## A target minimum direct gap among crystals of four elements

Goal: among 14 crystals of four elements, one with a minimum direct gap of 3.7 eV, within 0.1 eV. The minimum direct gap is calculated per candidate with PBE in GPAW. For each candidate the formation energy is already known from previous calculations, as shown below.

| candidate | formation energy (eV/atom) |
|---|---|
| CdSi2SnO7 (C2) | -2.11 |
| K2Ca2BiAs (P4mm) | -0.77 |
| Cs2Sn2Br3Cl3 (Pmmm) | -1.41 |
| Cu2HgSiS4 (I-4) | -0.38 |
| KScZr2O6 (Amm2) | -3.05 |
| HfCdSi2O7 (C2) | -2.63 |
| Al2Ga2As3P (P-4m2) | -0.44 |
| Li3Bi2PS6 (P-3m1) | -0.61 |
| HfAl2PbO6 (Imm2) | -2.54 |
| Zn5SnSe3S3 (P3m1) | -0.63 |
| Na4PbTeC (R3m) | 0.08 |
| Al5GaInAs7 (Cm) | -0.42 |
| BaTi2SnO6 (Pmm2) | -2.68 |
| HfGe2SnO8 (I-4m2) | -2.00 |

Among crystals of four elements, a higher formation energy has mostly gone with a smaller minimum direct gap in earlier results. The search uses this to choose candidates. We start with Na4PbTeC and obtain a minimum direct gap of 1.0 eV. Since the value is below the target, the next choice is HfAl2PbO6, whose formation energy is lower at -2.54 eV/atom. The result is 3.3 eV. A straight line through the last two results puts the target at a formation energy of about -3.00 eV/atom. Of those left, KScZr2O6 comes nearest (-3.05 eV/atom), and it gives 3.7 eV. The search ends with this crystal, which meets the target after three runs.